# A target mean nearest-neighbour distance among crystals that contain cadmium

The task is to pick, from 12 crystals that contain cadmium, one with a mean nearest-neighbour distance of 2.02 Å, allowing 0.02 Å either way. The mean nearest-neighbour distance of each candidate is calculated with PET-OMat-S in UPET 0.3.1, one at a time.

The table below gives the known mean atomic mass of each candidate.

| candidate | mean atomic mass (u) |
|---|---|
| HgCdSe2 (Pmn2_1) | 118 |
| Y2Mg3Cd5 (Amm2) | 81 |
| Mg3Zn3Cd2O8 (Cm) | 39 |
| AlCdSbSe (R3m) | 85 |
| Na2Cd2TeC (Pmm2) | 68 |
| ScCd3 (P6_3/mmc) | 96 |
| Li2CdPb (Heusler) | 83 |
| ZnCd2Hg3Te3S3 (Cm) | 114 |
| ZnCd3HgTe4Se (C222) | 119 |
| CdIr4 (R-3m) | 176 |
| MgCdS2 (R3m) | 50 |
| Zn3CdHgS5 (R3m) | 67 |

For crystals that contain cadmium, earlier results show that the mean atomic mass and the mean nearest-neighbour distance mostly rise together, so that a higher mean atomic mass goes with a larger mean nearest-neighbour distance. We used this trend to pick the next candidate.

The calculation for HgCdSe2, the first candidate, gives 2.70 Å.

This is too high, so we next take a crystal with a lower mean atomic mass: Mg3Zn3Cd2O8, whose mean atomic mass is 39 u. It gives 2.02 Å.

That matches the target of 2.02 Å, and so this crystal is the one sought. The search took two runs in total.